### Adjusting biaxial strain in the (10-10) plane to obtain a given mean nearest-neighbour distance for InGaZnO4 (R3m)

For InGaZnO4 (R3m), we seek the biaxial strain in the (10-10) plane that brings the mean nearest-neighbour distance to 1.9758 Å, allowing a deviation of 0.0007 Å. The values come from VASP 6.6.1 calculations with PBEsol. Calculations are available at -1, -0.5, 0, +0.5 and +1 % and at no other settings.

A first calculation is made at 0 % and returns 1.9850 Å.

The value so far is too high. Since stretching a crystal usually moves its atoms apart, the next setting is -1 %, which gives 1.9758 Å. This lies within the tolerance of the target, and the search ends after two runs.